# A chosen elastic constant C12 sought among crystals of three elements

Which of 10 crystals of three elements has an elastic constant C12 of 157.75 GPa within 5.00 GPa? Elastic constant C12 is calculated one candidate at a time with MACE-MPA-0 in MACE. Each candidate's volume per atom is already known from earlier calculations:

```json
[
  {"candidate": "MgNi4S6 (R-3)", "volume per atom (Å³)": 15.0},
  {"candidate": "MgNi2Sn (Heusler)", "volume per atom (Å³)": 14.6},
  {"candidate": "Zr2TiN3 (P-3m1)", "volume per atom (Å³)": 11.4},
  {"candidate": "Y3Sb2S (P-3m1)", "volume per atom (Å³)": 27.0},
  {"candidate": "Fe5Co4Pt (P4/mmm)", "volume per atom (Å³)": 12.2},
  {"candidate": "CsNaI2 (P-3m1)", "volume per atom (Å³)": 46.2},
  {"candidate": "ZrHfO4 (R-3m)", "volume per atom (Å³)": 11.2},
  {"candidate": "CoAu2Sn (Heusler)", "volume per atom (Å³)": 17.7},
  {"candidate": "Ta3Nb5N8 (P3m1)", "volume per atom (Å³)": 10.9},
  {"candidate": "Mn3FeNi12 (Im-3m)", "volume per atom (Å³)": 11.4}
]
```

Previous results for crystals of three elements mostly pair a larger volume per atom with a lower elastic constant C12, and candidates are chosen accordingly.

Starting with CoAu2Sn: elastic constant C12 113.40 GPa. Since the result falls short, the next pick has a smaller volume per atom: Zr2TiN3 at 11.4 Å³, yielding 159.46 GPa. Close enough to 157.75 GPa, so this is the crystal sought.